Target for FeNi3 (Cu3Au type): a density of 9.50 g/cm³, within 0.01 g/cm³. I vary the pressure and calculate each setting with EAM in LAMMPS. My calculations are restricted to 0, 2.5, 5 and 7.5 GPa, so the answer has to come from those runs.

I start at 0 GPa, which gives 9.29 g/cm³. The value so far is too low. Since pressure raises the density, I moved to 2.5 GPa, which gives 9.36 g/cm³. Taking the last two points as a straight line puts the target at roughly 7.5 GPa, so I go to 7.5 GPa, the nearest setting. It gives 9.50 g/cm³. This is close enough to 9.50 g/cm³, and the search ends.